The aim is to identify, among 8 crystals of space group P-4m2 that contain sulfur, a crystal whose minimum direct gap is 0.726 eV within 0.040 eV. Calculations with LDA in FLEUR are performed on one candidate at a time. The atomic positions and cell shapes were taken from earlier relaxations carried out with PBEsol. The mean atomic mass of each candidate is already known and is listed in the following table.

| candidate | mean atomic mass (u) |
|---|---|
| CdPbS2 | 95.9 |
| Zn2TeS | 72.6 |
| Cd2TeS | 96.1 |
| Zn3HgS4 | 65.6 |
| MgHgS2 | 72.3 |
| Mg2SeS | 39.9 |
| Zn2SeS | 60.4 |
| Cd3HgS4 | 83.3 |

Among crystals of space group P-4m2 that contain sulfur, previous calculations indicate that a higher mean atomic mass generally accompanies a smaller minimum direct gap. The search is directed accordingly.

1. The search begins with MgHgS2, for which the calculation gives 0.965 eV.
2. As the result is too high, Cd3HgS4 is chosen next, its mean atomic mass of 83.3 u being higher. It produces 0.423 eV.
3. According to a straight line through the two most recent results, the target corresponds to a mean atomic mass of about 77.2 u. The candidate closest to this value is Zn2TeS, with 72.6 u, and it produces 0.822 eV.

The search ended without a match. The results obtained and the rule that guided the search indicate that the sought crystal would have a mean atomic mass between 72.6 u and 83.3 u, yet none of the remaining candidates falls within that range. The closest result was that of Zn2TeS, at 0.822 eV.